For Si2N2O (Cmc2_1), I searched for the share of Si replaced by Ge that gives a volume per atom of 12.58 Å³ within 0.10 Å³, using calculations with SevenNet-l3i5 in SevenNet. Runs were possible only at 0, 25, 50, 75 and 100 %, so I had to choose from these values.

My first run, at 75 %, gave 13.63 Å³.

With the value too high and only one point so far, I needed a second run to see the trend. At 50 % I got 13.14 Å³.

A linear estimate from the last two runs put the target at about 21 %. I could not use that value exactly, so I ran 25 % instead and obtained 12.61 Å³.

The result is within the tolerance, which ended the search after three runs.

All of the runs from this section are summarised below in the order they were made.

| share replaced (%) | volume per atom (Å³) |
|---|---|
| 75 | 13.63 |
| 50 | 13.14 |
| 25 | 12.61 |